Which share of Si replaced by Ge gives SiC (wurtzite) a mean nearest-neighbour distance of 1.880 Å, within 0.003 Å? Runs with LDA in GPAW are used to find it. Runs are available only at 0, 16.7, 50, 83.3 and 100 %.

Starting at 0 %, the calculation gives 1.874 Å.
The starting setting was the most extreme one available. Its value fell short of the target. Settings on the far side do not exist, so the search moved the other way. With 50 %, the value is 1.894 Å.
A straight line through the last two runs reaches the target at about 15 %. The nearest available setting is 16.7 %. It gives 1.881 Å.
The target of 1.880 Å is reached within the tolerance. The search ends here after three runs.